Which of these 16 crystals of three elements has an effective electron mass of 0.619 mₑ, within 0.060 mₑ? The effective electron mass is calculated with r2SCAN+rVV10 in VASP, one candidate at a time. The crystal structures were relaxed with PBE before these calculations.

Earlier calculations already give the band gap for every candidate, as listed here.

| candidate | band gap (eV) |
|---|---|
| ZnCO3 (R-3c) | 4.17 |
| Al6AsP5 (P3m1) | 1.93 |
| ZnPbS2 (R-3m) | 0.44 |
| MnCdTe2 (P3m1) | 1.07 |
| Mg2Zr3O8 (P6_3mc) | 4.54 |
| MgCO3 (R-3c) | 5.62 |
| AlGa4P5 (R3m) | 1.85 |
| B2PN (P3m1) | 0.59 |
| YIn2N3 (P-3m1) | 1.17 |
| K2TeBr6 (Fm-3m) | 2.15 |
| CrInO3 (R3c) | 1.81 |
| Cd2TeS (Cm) | 0.81 |
| Mg2Hf3O8 (P6_3mc) | 4.96 |
| SiGeO4 (P6_3) | 4.63 |
| Al4Ga3As7 (R3m) | 1.21 |
| SrTiO3 (Imma) | 2.27 |

As a guide, earlier results show that crystals of three elements with a larger band gap mostly have a larger effective electron mass.

1. A first calculation for AlGa4P5 yields an effective electron mass of 0.350 mₑ.
2. The value falls short, so the search turns to SrTiO3, whose band gap is larger at 2.27 eV. Its result is 0.641 mₑ.

So this is the crystal in question, and the search stops after two runs.